### Finding the strain along [010] under uniaxial stress at which ZnP2O6 (Cc) reaches a set transverse strain

This search looks for the strain along [010] under uniaxial stress at which the transverse strain of ZnP2O6 (Cc) equals -0.09 % within 0.02 %. Each run is a PBEsol calculation in VASP. Only the following settings can be used for a run: -1, -0.5, +0.5 and +1 %.

My first run is at -1 % and gives 0.19 %. The value so far is too high. Since a crystal that is stretched in one direction usually shrinks across it, I moved to -0.5 %, which gave 0.11 %. The last step went the right way but not far enough, so I run further on at +1 %. It gives -0.21 %. A linear estimate from the last two runs puts the target near +0.44 %, so I run at +0.5 %, the closest setting available. It gives -0.10 %. This meets the target: +0.5 % gives -0.10 %. I needed four runs.

The following table gives the complete sequence of runs, in the order I ran them.

| strain (%) | transverse strain (%) |
|---|---|
| -1 | 0.19 |
| -0.5 | 0.11 |
| 1 | -0.21 |
| 0.5 | -0.10 |